**Searching among crystals of three elements for a crystal with a target mean nearest-neighbour distance**

Out of 15 crystals of three elements we seek one whose mean nearest-neighbour distance is 2.23 Å to within 0.03 Å, computing the mean nearest-neighbour distance for one candidate at a time with PBEsol in VASP. The table gives the known mean atomic mass of all candidates.

| candidate | structure | mean atomic mass (u) |
|---|---|---|
| BaTaO3 | cubic perovskite | 73.26 |
| Ta3Nb2P5 | Cm | 88.35 |
| InCoAu | P6_3/mmc | 123.57 |
| MnFePt2 | Pmmm | 125.24 |
| Ti8C3N | C222 | 36.08 |
| LuH3O3 | P6_3 | 32.28 |
| Au2GeS3 | Cc | 93.79 |
| LaAl2Ni | Cmmm | 62.89 |
| Si7PbC8 | Pm | 31.24 |
| LuGaN2 | R-3m | 68.18 |
| BaTa2O6 | Pbam | 66.14 |
| Hf4Co7Ge6 | Im-3m | 91.90 |
| Ge5Pb2C | P3m1 | 98.70 |
| Na6CdCl8 | Fm-3m | 35.60 |
| ZnNiO2 | Cm | 39.02 |

A guide for the search comes from earlier results for crystals of three elements. Within this group, a higher mean atomic mass mostly goes with a larger mean nearest-neighbour distance.

Candidate 1 is BaTa2O6, giving 2.02 Å. The result lies below the target, which points to a higher mean atomic mass. The next candidate is Ta3Nb2P5, with 88.35 u, and it gives 2.52 Å. Assuming a linear relation through the last two results, the target corresponds to a mean atomic mass of about 75.47 u. The remaining candidate closest to this is BaTaO3, with a mean atomic mass of 73.26 u, and it yields 2.21 Å. The deviation is within the tolerance. The crystal sought has therefore been found after three runs.